In this exercise, the strain along the line at right angles to a shortest lattice vector under uniaxial stress is varied until the minimum direct gap of W2SeS3 (single layer) equals 2.478 eV within 0.005 eV. The values are calculated with HSE06 using VASP 6.6.1. The structures on which these results rest had been relaxed with PBEsol beforehand. The admissible settings for a run are -1, -0.5, 0, +0.5 and +1 %. No other values can be treated.

At +1 %, the initial run gives 2.387 eV. The first run was placed at one end of the range of settings, and its result came out too low. Only settings on one side are left to try, so the search moves to +0.5 %, which gives 2.422 eV. A straight line through the last two runs reaches the target at about -0.30 %. The nearest available setting is -0.5 %, which gives 2.478 eV. This value is close enough to 2.478 eV, and the search is complete after three runs.